The question is at which pressure the minimum direct gap of PbClF (P4/nmm) reaches 5.890 eV. A tolerance of 0.009 eV is allowed. Calculations with GLLB-SC in GPAW 26.7.0 answer it. The structures used here come from a relaxation with PBEsol. The available settings are 0, 2, 4 and 6 GPa. No others can be used.

A run at 0 GPa comes first. It returns 5.943 eV.

An extreme setting was tried first. The value there is too high. Only one direction is left open. Setting 4 GPa is run next. It yields 5.826 eV.

Draw a straight line through the last two points. It meets the target near 1.8 GPa. At 2 GPa, the closest setting, we get 5.889 eV.

That lies within the tolerance. The search took three runs.